The question is at which biaxial strain in the (001) plane the density of ZnHgS2 (Cm) reaches 5.99 g/cm³, within 0.01 g/cm³. I answered it with r2SCAN calculations in VASP. You can't pick an arbitrary value here. Runs are possible only at -0.8, 0, +0.8 and +1.6 %.

At +0.8 % the result is 6.03 g/cm³. The value so far is too high. Since stretching a crystal usually lowers its density, the next setting to try is +1.6 %, and that gives 5.99 g/cm³. That meets the target within the tolerance, and the search ends here.